This search looks for the thickness of a film with (100) faces that gives MgZnO2 (Pmn2_1) an electron affinity of 3.66 eV, within 0.01 eV. Each run is a calculation with PBE in GPAW 26.7.0 with local orbitals. The geometries used here were relaxed in advance with PBEsol. The calculations could be run only at 4.9, 6.5, 8.2 and 9.8 Å.

We start at 8.2 Å. The result is 3.61 eV.

That is too low. A single run does not show which way to go, so a second run follows at 9.8 Å. It gives 3.67 eV.

This meets the target closely enough, and the search ends.